The goal is a mean nearest-neighbour distance of 2.5917 Å for Zr3Ni3Sb4 (I-43d), within 0.0020 Å. The setting varied is the pressure. Calculations use PET-OMAD-S in UPET. The available settings are limited to 0, 2.5, 5 and 7.5 GPa.

The starting setting is 2.5 GPa. The calculated value there is 2.5765 Å. The value so far is too low. Since pressure usually brings the atoms closer together, the next setting is taken from the side this points to. That setting is 0 GPa. It gives 2.5913 Å. The result is close enough to the target. The search finishes after two runs.